**Finding the pressure at which Ga2FeTe4 (P-42m) reaches a given lattice parameter a**

Ga2FeTe4 (P-42m): which pressure gives a lattice parameter a of 5.90 Å, to within 0.01 Å? Calculations with PBE in VASP should answer this. The available settings are 0, 1.5, 3 and 6 GPa. No runs are possible between or beyond them.

Began at 0 GPa and got 5.97 Å. The result is too high, and pressure usually shortens the lattice parameters. Moved to 1.5 GPa accordingly, which gives 5.89 Å. That meets the target of 5.90 Å within tolerance. No further runs needed.